The aim is to identify, among 13 crystals that contain titanium, a crystal whose formation energy is -0.667 eV/atom within 0.030 eV/atom. Calculations with MACE-MPA-0 in MACE 0.3.16 are performed on one candidate at a time.

Previous calculations have established the mean nearest-neighbour distance of each candidate, and these values are summarized in the table.

| candidate | structure | mean nearest-neighbour distance (Å) |
|---|---|---|
| HfTiMoC | P6_3mc | 2.32 |
| TiTa2SiC2 | I4mm | 2.24 |
| LiTi2Ag | P4mm | 2.75 |
| TiTaSi4 | F222 | 2.57 |
| HfTi2Nb3C6 | C2/m | 2.20 |
| Ti6AlInC2 | P4/mmm | 2.26 |
| TiTaCo2Si2 | Pmn2_1 | 2.40 |
| Ti4Ag3Ir | P4/mmm | 2.75 |
| TiCd | R-3m | 2.95 |
| TiAlRh2 | P4/mmm | 2.64 |
| TiVC | P3m1 | 2.06 |
| TiPd | Pmma | 2.74 |
| TiSiGe | F222 | 2.61 |

For crystals that contain titanium, the mean nearest-neighbour distance and the formation energy have been found to rise together in most cases, which informs the selection of the next candidate.

The first calculation concerns TiTaCo2Si2 and yields a formation energy of -0.794 eV/atom. The value lies below the target. The next candidate is therefore TiSiGe, with a larger mean nearest-neighbour distance of 2.61 Å, and its calculation yields -0.464 eV/atom. Joining the last two results by a straight line indicates a mean nearest-neighbour distance of roughly 2.48 Å for the target. The nearest remaining candidate is TiTaSi4 (2.57 Å), which gives -0.506 eV/atom. The search ended without a match. The results obtained and the rule that guided the search indicate that the sought crystal would have a mean nearest-neighbour distance between 2.40 Å and 2.57 Å, yet none of the remaining candidates falls within that range. The closest result was that of TiTaCo2Si2, at -0.794 eV/atom.